## Finding a chosen maximum atomic spin moment among crystals of space group Amm2

The target is a maximum atomic spin moment of 1.3 μB, within 0.1 μB. There are 11 crystals of space group Amm2 to choose from. Candidates are calculated one by one, using PBEsol in GPAW 26.7.0. Each candidate's density of states near the Fermi level comes from an earlier calculation. The table gathers these values.

```
candidate	DOS within 0.2 eV of the Fermi level (states/eV per atom)
FePdB2	0.403
Fe5Co3NiPt	1.066
NbMnC2	0.530
VMnC2	0.748
TiNbAl3Co	0.753
TaMnC2	0.555
V3Mn3Sn2	0.873
Co4NiRu3	1.175
Co5Ru	1.159
In2Co3Ni	1.336
Co3Ir3W2	0.692
```

Among crystals of space group Amm2, a higher density of states near the Fermi level mostly goes with a larger maximum atomic spin moment. Earlier results show this. We use it to pick the next candidate. Start with NbMnC2. The calculation gives 0.9 μB. Too low. The next candidate needs a higher density of states near the Fermi level. That is Co3Ir3W2, at 0.692 states/eV per atom. Its result is 0.5 μB. Against the rule of thumb, Co3Ir3W2 moved the result away from the target. The density of states near the Fermi level is not the only factor. The search continues. Since the target is undershot, the next candidate is Fe5Co3NiPt, whose density of states near the Fermi level is higher at 1.066 states/eV per atom, and it returns 2.6 μB. A linear estimate points to a density of states near the Fermi level of roughly 0.834 states/eV per atom. Of the remaining crystals, V3Mn3Sn2 is closest, with 0.873 states/eV per atom. The calculation gives 1.4 μB. This crystal meets the target of 1.3 μB. The search is complete.